Dependence of the minimum direct gap of TiCoSb (half-Heusler) on biaxial strain in the (001) plane

For TiCoSb (half-Heusler), the biaxial strain in the (001) plane that gives a minimum direct gap of 1.709 eV within 0.004 eV is determined with PBEsol, using VASP. Only the settings -0.75, 0, +0.75 and +1.5 % are available for runs.

The first run, at 0 %, gives 1.792 eV.

The value lies above the target. To establish the direction, a further run is made at +0.75 %, which gives 1.749 eV.

A linear estimate from the last two runs places the target at about +1.45 %. The run is made at +1.5 %, the nearest available setting, and gives 1.711 eV.

The target of 1.709 eV is thereby met within the tolerance. No further runs are needed.